## Target maximum zone-centre phonon frequency without LO shift of Al4Sb2AsP (Cm) reached through the biaxial strain in the (100) plane

For Al4Sb2AsP (Cm), the biaxial strain in the (100) plane giving a maximum zone-centre phonon frequency without LO shift of 408.3 cm⁻¹ (within 1.0 cm⁻¹) is determined by a series of MACE-MPA-0+D3(BJ) runs in MACE. No settings other than -1, 0, +1 and +2 % were considered in the runs.

A first run at 0 % gives 415.0 cm⁻¹.

The value is too high. Since one run does not show which way to go, a second run is made at −1 %, giving 422.2 cm⁻¹.

The target is estimated at about +0.9 % by a straight line through the last two points. A run at +1 %, the nearest available setting, gives 407.9 cm⁻¹.

With this, the tolerance is satisfied. In total, three runs were made.